Target: a volume per atom of 24.716 Å³, within 0.500 Å³, for CdS (wurtzite). Setting varied: share of S replaced by Te. Method: PBEsol in VASP 6.6.1. Only the settings 0, 25, 50, 75 and 100 % can be computed.

A first calculation at 50 % returns 29.222 Å³. One run cannot show the direction for a value above the target. A run at 75 % is added and gives 31.681 Å³.

The linear estimate from the last two runs is about 4 %. The closest setting available is 0 %, which gives 24.815 Å³. The result lies close enough to 24.716 Å³, within the tolerance, and the search is complete.